This entry tracks a search over biaxial strain in the (110) plane for ZrHfTiSiO8 (I-4m2). The target is a band gap of 3.541 eV within 0.010 eV, and each run uses PBE in VASP. Of all possible settings, only -1, 0, +1 and +2 % can be used in a run.

At 0 %, the first calculation returns 3.656 eV. That is too high, and one run does not show which way to move, so a second run goes at +1 %. It gives 3.583 eV. The target should fall at about +1.6 %, going by a straight line through the last two runs. +2 % is the nearest available choice and gives 3.509 eV. Neither +1 % nor +2 % comes within tolerance of the target, although the two neighbours bracket 3.541 eV. Of the two, +2 % is closer, at 3.509 eV. By linear interpolation the target would sit at about +1.6 %.